We wanted to find the pressure at which the density of TiSi2 (Fddd) came to 4.28 g/cm³, within 0.01 g/cm³, and answered this with PBEsol calculations in Quantum ESPRESSO. The available settings were 0, 2, 4 and 6 GPa, and no calculations were made between or beyond them.

Starting at 6 GPa, we found 4.33 g/cm³.

At this stage the value was too high. It is known that pressure raises the density. The search therefore continued with 4 GPa, and the result was 4.28 g/cm³.

The result was close enough to 4.28 g/cm³, within the tolerance, and the search stopped here.